The question is at which pressure the lattice parameter c of Al4GaAsP4 (R3m) equals 46.641 Å, to within 0.050 Å. It is answered by r2SCAN calculations carried out in the unnamed plane-wave code. Runs are available only at the following settings: 0, 2, 4, 6 and 8 GPa.

The first run is made at 6 GPa and gives 46.787 Å. Because pressure usually shortens the lattice parameters, and the value obtained so far is too high, the search moves to 8 GPa. This run gives 46.516 Å. 6 GPa and 8 GPa are neighbouring settings, and the target of 46.641 Å lies between their results. Neither result is within the tolerance. The closer one is obtained with 8 GPa: 46.516 Å. Linear interpolation between the two results reaches the target at about 7.1 GPa.